Goal: a density of 11.85 g/cm³ (within 0.03 g/cm³) for AlCuIr (C2/m), to be reached by adjusting the pressure. All runs used PET-MAD-S 1.6 in UPET. We could run the calculations at 0, 2, 4 and 8 GPa, and at no other settings.

Started at 4 GPa. Result: 12.10 g/cm³.
So far the result was too high. It is known that pressure raises the density. On that basis 2 GPa was chosen next. It gave 11.97 g/cm³.
A linear estimate placed the target at about 0.2 GPa. The run was made at 0 GPa instead, as the nearest possible setting, and gave 11.84 g/cm³.
This result was close enough to the target of 11.85 g/cm³, within the tolerance, and the search was finished.